A target mean nearest-neighbour distance of 2.07 Å, with a tolerance of 0.01 Å, is set for VRuBi2O6 (P4/mmm). The required pressure is located by calculations with SevenNet-l3i5 in SevenNet. The available settings are limited to 0, 4, 8 and 12 GPa.

A value of 2.09 Å results from the initial run at 8 GPa. Because pressure usually brings the atoms closer together, and the value so far is too high, the search was moved to 12 GPa. A value of 2.07 Å was found. This is within the tolerance, and the search ends after two runs.